At what biaxial strain in the (001) plane does the band gap of CrPO4 (Cmcm) reach 1.605 eV, to within 0.010 eV? We answer this with calculations using r2SCAN in VASP 6.6.1. Only the settings -3, -1.5, 0, +1.5 and +3 % are open to calculation, and no values in between can be tried.

Our first calculation is made at 0 %. It gives 1.721 eV. We are above the target, and one run cannot show the way. A second run, at +1.5 %, gives 1.664 eV. By a straight-line estimate from the two latest runs, we need about +3.1 %. The closest setting is +3 %, which gives 1.603 eV. This result lies within the tolerance, which completes the search.